**Finding the strain along [010] under uniaxial stress that gives Li2PdO2 (Immm) the wanted longitudinal speed of sound**

Let's find, for Li2PdO2 (Immm), the strain along [010] under uniaxial stress at which the longitudinal speed of sound is 5.79 km/s, allowing 0.01 km/s either way. The calculations are done with PBEsol in Quantum ESPRESSO. Our options for the calculation are -2.25, -1.5, -0.75 and 0 %. Any answer has to be one of these.

We start at 0 % and get 5.72 km/s. Because the first run used an extreme setting and undershot, every remaining candidate lies on the same side. Next up is −0.75 %, and it comes out at 5.76 km/s. A straight line through the last two runs hits the target at about −1.31 %. The nearest available setting is −1.5 %, and there we get 5.79 km/s. Here the result is inside the tolerance, and the search is done after three runs.